Screening crystals that contain arsenic for a chosen band gap

Which of 11 crystals that contain arsenic has a band gap of 1.66 eV, within 0.07 eV? The band gap is calculated with HSE03 in VASP, one candidate at a time. The structures were relaxed beforehand with PBEsol. Each candidate comes with a known mean atomic mass, listed below.

```
candidate        structure  mean atomic mass (u)
Hg3As2               Pn-3m                 150.3
Al2InSb2As            P3m1                  81.2
AlGaIn2SbAs3          Amm2                  84.1
AlIn3As3N             P3m1                  76.3
Ga2BAs3               P3m1                  62.5
Al4AsP3               Amm2                  34.5
LiMgAs        half-Heusler                  35.4
Cd3As2            P4_2/nmc                  97.4
InAu2As2P             P3m1                 114.9
AlB5As6                 Pm                  44.2
GaAlAs2               P3m1                  61.6
```

The choice is guided by earlier results for crystals that contain arsenic: where the mean atomic mass is higher, values of band gap are mostly lower.

First comes InAu2As2P, which gives 0.00 eV. That is too low, so a crystal with a lower mean atomic mass comes next: LiMgAs, with 35.4 u. It gives 1.80 eV. A straight line through the last two results puts the target at a mean atomic mass of about 41.6 u. Of the crystals left, AlB5As6 comes nearest (44.2 u), and it gives 1.02 eV. For a target of 1.66 eV, the search rule and the results so far narrow the mean atomic mass to between 35.4 u and 44.2 u. No untried candidate lies in this interval, so the search stops here. The closest result remains 1.80 eV, for LiMgAs.